**Finding the biaxial strain in the (100) plane at which InAu7O4 (C2/m) reaches a target band gap**

In this protocol the biaxial strain in the (100) plane is varied until the band gap of InAu7O4 (C2/m), calculated with HSE06@PBE in GPAW, matches 1.233 eV within 0.010 eV. The geometries entering the calculations had been obtained earlier by relaxation with PBE. Only the settings 0, +1, +2 and +3 % are admissible in the runs, which means that the search proceeds over these values alone.

The search opens with a run at +1 %, which gives 1.131 eV. The first value is below the target, and to learn which direction to take, we perform a second run at +3 %, where the result is 1.320 eV. A linear estimate based on the two latest runs puts the target near +2.1 %. Running at +2 %, the nearest available setting, we obtain 1.232 eV. This lies within the tolerance around the target of 1.233 eV, so the search ends here after three runs.